Finding the biaxial strain in the (001) plane that gives ZrN (rock salt) the volume per atom I want

Which biaxial strain in the (001) plane brings the volume per atom of ZrN (rock salt) to 11.857 Å³, within 0.020 Å³, can be answered with PET-OMat-S calculations in UPET 0.3.1, and that is what was done here. We can run the calculation at -2.25, -1.5, -0.75 and 0 % and at no other setting.

The search begins at 0 %, which gives 12.135 Å³. Because stretching a crystal usually gives it more volume, a result that is too high points toward −0.75 %. Running that setting gives 11.999 Å³.

Following a linear estimate based on the last two runs, the target lies near −1.53 %. The nearest available choice, −1.5 %, gives 11.863 Å³. That meets the target within the tolerance, so we can stop here.